At which biaxial strain in the (110) plane does the electron mean free path at 300 K of Na (bcc) reach 38.9 nm, within 0.1 nm? PBEsol calculations in the unnamed code are used to find out. Runs are restricted to -1, -0.5, 0, +0.5 and +1 %, with no intermediate settings possible.

Starting from -0.5 % gives 39.5 nm. The result is above the target. A run at -1 % shows which way to move, giving 40.1 nm. A linear estimate from the last two points gives about 0.00 %. The closest setting available, 0 %, gives 38.9 nm. This meets the target within the tolerance, which ends the search.